We look for the biaxial strain in its plane at which As2SeS2 (single layer) has an electron affinity of 3.44 eV. A result within 0.01 eV of this counts as a match. All runs use HSE06 in VASP. The crystal structures used here were relaxed beforehand with a different method, PBE. To answer this, we work with a short list of settings: -2, -1, 0, +1 and +2 %. No other settings can be used for the runs.

The first run, at 0 %, gives 3.42 eV. This is too low. From one run alone we cannot tell which way to move, so a second run is made at +2 %. It gives 3.47 eV.

If we draw a straight line through the last two results, it meets the target at roughly +0.8 %. We take the closest available setting, +1 %, and get 3.44 eV. This is close enough to the target of 3.44 eV, so the search ends after three runs.